**Which of the crystals of space group P4/mmm has the c-axis product of resistivity and mean free path we are after?**

Here the goal is a c-axis product of resistivity and mean free path of 9.7 ×10⁻¹⁶ Ω m², to within 0.2 ×10⁻¹⁶ Ω m², and the candidates are 8 crystals of space group P4/mmm. Using LDA in SIESTA 5.4.2, we calculate them one at a time. We can start from earlier results, which give the following values of volume per atom for the candidates.

| candidate | volume per atom (Å³) |
|---|---|
| AuPd | 15.27 |
| AuRh | 14.89 |
| AgPb | 21.97 |
| IrW | 14.50 |
| ZnPd | 13.17 |
| PdPt | 14.42 |
| AgAu | 16.30 |
| RhW | 14.24 |

Previous results give us a rule of thumb for crystals of space group P4/mmm. When their volume per atom is larger, their c-axis product of resistivity and mean free path is mostly larger too, and this guides the choice. We start with IrW, which comes out at 9.4 ×10⁻¹⁶ Ω m². Since the value falls short, we look for a larger volume per atom and choose AuRh, with 14.89 Å³. Its result is 5.2 ×10⁻¹⁶ Ω m². AuRh breaks the rule of thumb. Its result lies further from the target, which shows that the volume per atom alone does not decide the outcome. Since the value falls short, we look for a larger volume per atom and choose AgAu, with 16.30 Å³. Its result is 9.6 ×10⁻¹⁶ Ω m². That settles it: this crystal is the one we were after.